We want the biaxial strain in the (10-10) plane at which InN (wurtzite) has a mean nearest-neighbour distance of 2.1378 Å, give or take 0.0010 Å. To find it we run PBEsol calculations with ABINIT. Now, runs can be done at -4.5, -3, -1.5 and 0 %, but not at any other setting.

Our opening run at -4.5 % yields 2.1301 Å.
What we have so far is too low. Physics helps here: stretching a crystal usually moves its atoms apart. Following that, the next setting is -3 %, and it gives 2.1382 Å.
So we have hit the target of 2.1378 Å within the tolerance, and it took two runs in total.
Interpolated between the runs, the setting for exactly 2.1378 Å would be about -3.07 %.